Target: a transverse strain of 0.244 % for ZrAl (P4/mmm), within 0.050 %, set by strain along [001] under uniaxial stress. Runs use LDA in VASP 6.6.1. The choice of setting is restricted to -1.6, -0.8, +0.8 and +1.6 %.

Starting at -1.6 % gives 0.505 %.

So far the value is too high, and a crystal that is stretched in one direction usually shrinks across it. This points to +0.8 %, which gives -0.260 %.

A linear estimate from the last two runs puts the target near -0.78 %. The closest setting available is -0.8 %, which gives 0.251 %.

The result is within the tolerance, so the search stops here, after three runs.

The runs are given below in the sequence in which they were performed.

```
strain (%),transverse strain (%)
-1.6,0.505
0.8,-0.260
-0.8,0.251
```